# Finding the biaxial strain in the (010) plane at which Si3Ge2SnN8 (Pm) reaches a given mean nearest-neighbour distance

At which biaxial strain in the (010) plane does the mean nearest-neighbour distance of Si3Ge2SnN8 (Pm) reach 1.779 Å, within 0.002 Å? Calculations with PBE in the unnamed plane-wave code answer this. We can run at -2.4, -1.2, 0, +1.2 and +2.4 % and at no other setting.

First result: 1.793 Å, at 0 %.

-1.2 % is run next, because the value is too high and stretching a crystal usually moves its atoms apart. It gives 1.786 Å.

A linear estimate from the last two runs puts the target at about -2.4 %, so we run the closest setting, -2.4 %, and get 1.780 Å.

This lies close enough to the target of 1.779 Å, and the search is complete after three runs.